In2Cu (CdI2 type): adjusting pressure to reach a chosen mean nearest-neighbour distance

This search fixes the pressure for which In2Cu (CdI2 type) reaches a mean nearest-neighbour distance of 2.6844 Å, give or take 0.0020 Å. Calculations: PET-MAD-S 1.6, UPET. We can run the calculations only at 0, 1, 2 and 4 GPa.

We start at 0 GPa and get 2.6945 Å.

We know that pressure usually brings the atoms closer together. With the value too high, the next setting is 1 GPa, and it returns 2.6854 Å. The value is close enough to 2.6844 Å, so the search closes after two runs.